Target lattice parameter a for CdO (rock salt): a scan over pressure

The aim is to find the pressure at which the lattice parameter a of CdO (rock salt) reaches 4.746 Å, within 0.006 Å. Calculations with PBE in VASP answer this. Calculations could be carried out at 0, 3, 6 and 12 GPa and at no other settings.

The first run, at 0 GPa, gives 4.783 Å.

The value obtained so far is too high. Since pressure usually shortens the lattice parameters, the search moves to 6 GPa. This run gives 4.715 Å.

The last two runs suggest, on a straight line, a setting of about 3.3 GPa. The closest available choice is 3 GPa, which gives 4.747 Å.

The run at 3 GPa gives 4.747 Å, which is close enough to 4.746 Å. This concludes the search.